**Search over biaxial strain in the (001) plane for a given volume per atom of Fe (I4/mmm)**

Task: set the biaxial strain in the (001) plane so that the volume per atom of Fe (I4/mmm) is 11.8 Å³, within 0.1 Å³. Method: r2SCAN. Program: the unnamed code. Runs are possible only at 0, +0.8, +1.6 and +2.4 %.

The search starts at 0 %. The result is 11.4 Å³. The value so far is too low. Since stretching a crystal usually gives it more volume, the next setting is +1.6 %. It gives 11.6 Å³. The step helped, but more is needed. At +2.4 %, the run gives 11.8 Å³. This is close enough. The search stops.